Finding the strain along [100] under uniaxial stress that gives CdAg2GeTe4 (I-42m) the desired volume per atom

The search described below seeks the strain along [100] under uniaxial stress at which CdAg2GeTe4 (I-42m) has a volume per atom of 31.16 Å³, within 0.01 Å³, with every run done with PBEsol in VASP 6.6.1. Runs are available at -4.5, -3, -1.5 and 0 % and at no other settings, which means the setting in question can only be one of these.

The search begins at 0 %, where the result is 31.24 Å³. It is known that stretching a crystal usually gives it more volume. With the current value too high, this pointed the search toward -1.5 %, and the run there gave 31.16 Å³. The result is within the tolerance of the target, which concludes the search.